One at a time, 12 crystals of space group Imm2 are calculated with MACE-MPA-0 in MACE 0.3.16 until one gives a volume per atom of 14.2 Å³ within 0.7 Å³.

The table below lists the known mean atomic mass of every candidate.

```
candidate   mean atomic mass (u)
Mg2GeH2O5                     20
Nb2CN                         53
FePt                         125
Mg2CdSnO4                     43
MnGe3Se2S2                    62
Hf2TaC                       137
GaIn4As3P2                    82
HfSi4C5                       35
TiMo3CN                       60
Ga5Sb4As                      91
La3Lu                        148
Ga2InSbN2                     67
```

Earlier results for crystals of space group Imm2 indicate that those with a higher mean atomic mass mostly have a larger volume per atom, which is used to guide the search.

For Hf2TaC, the first candidate, the calculated volume per atom is 16.5 Å³. A lower mean atomic mass is needed, and FePt (125 u) is calculated next, returning 14.1 Å³. This identifies the crystal sought, which concludes the search.